**Finding a given formation energy within crystals of space group Pm that contain boron**

Among 11 crystals of space group Pm that contain boron, one with a formation energy of -0.444 eV/atom, within 0.020 eV/atom, is sought. Each candidate gets a separate SevenNet-l3i5 calculation in SevenNet. For guidance, the mean atomic mass of each candidate is given here.

```json
[
  {"candidate": "ScGa2BN4", "mean atomic mass (u)": 31},
  {"candidate": "AlGaInBN4", "mean atomic mass (u)": 35},
  {"candidate": "Fe3Ni5B4", "mean atomic mass (u)": 42},
  {"candidate": "MnCoNi2B4", "mean atomic mass (u)": 34},
  {"candidate": "GaInB2N4", "mean atomic mass (u)": 33},
  {"candidate": "MnW3B8", "mean atomic mass (u)": 58},
  {"candidate": "CrCoNi2B4", "mean atomic mass (u)": 34},
  {"candidate": "Fe3CoB4", "mean atomic mass (u)": 34},
  {"candidate": "CoNi2RuB4", "mean atomic mass (u)": 40},
  {"candidate": "Sc2AlBN4", "mean atomic mass (u)": 23},
  {"candidate": "AlGa2BAs2N2", "mean atomic mass (u)": 44}
]
```

For crystals of space group Pm that contain boron, earlier results show mean atomic mass and formation energy mostly rising together. A higher mean atomic mass therefore points to a higher formation energy. First calculated is Sc2AlBN4: -1.247 eV/atom. Since the result lies below the target, AlGa2BAs2N2 comes next, with a higher mean atomic mass of 44 u. Its value is -0.189 eV/atom. A straight line through the last two results puts the target at a mean atomic mass of about 39 u. Of the remaining candidates, CoNi2RuB4 comes nearest, at 40 u, and gives -0.260 eV/atom. A linear estimate gives a mean atomic mass of about 30 u for the target. Among those left, ScGa2BN4 with 31 u is closest, and its value is -0.688 eV/atom. The last two results, joined by a straight line, place the target at a mean atomic mass of about 36 u. AlGaInBN4, at 35 u, is nearest and gives -0.499 eV/atom. The search ends without a match. The results so far and the rule that guided the search indicate that the wanted crystal should have a mean atomic mass between 35 u and 40 u, but no untried candidate falls in that range. The closest result was that of AlGaInBN4, at -0.499 eV/atom.